# On the biaxial strain in the (010) plane required for a given in-plane stress of Zr3NbMo2N6 (Cm)

The question considered here is which biaxial strain in the (010) plane gives Zr3NbMo2N6 (Cm) an in-plane stress of 5.63 GPa, to within 0.60 GPa. It is answered with PBEsol calculations carried out in VASP 6.6.1. The set of settings at which calculations were possible is limited to -1, -0.5, +0.5 and +1 %.

The starting point is -1 %, for which the calculation returns -6.09 GPa. Given that the present result is too low, and given that more stretching needs more tensile stress, the appropriate next setting is +0.5 %. It gives 2.91 GPa. Drawing a straight line through the two most recent results suggests about +0.95 %. The run is therefore made at +1 %, the nearest available setting, and yields 5.68 GPa. With this result inside the tolerance, the search is complete after three runs.

The following table gathers the runs described in this section, listed in the order in which they were performed.

```
strain (%)	in-plane stress (GPa)
-1	-6.09
0.5	2.91
1	5.68
```